At which pressure does the volume per atom of NbCrN2 (R-3m) reach 9.565 Å³, within 0.040 Å³? Calculations with SevenNet-l3i5 in SevenNet are used to answer this. Calculations are available at 0, 5, 10, 15 and 20 GPa and at no other settings.

The search opens with a run at 0 GPa, which gives 9.685 Å³.
With the current result too high, the next step follows from the fact that pressure lowers the volume per atom. That step is 10 GPa, and its value is 9.343 Å³.
Fitting a straight line to the last two runs gives an estimate of about 3.5 GPa for the target. With 5 GPa as the nearest available setting, the result is 9.495 Å³.
Both 0 GPa and 5 GPa, adjacent in the list of settings, give results on opposite sides of the target of 9.565 Å³, and neither is close enough. The nearer is 5 GPa, with 9.495 Å³. Interpolating linearly between them gives about 3.2 GPa.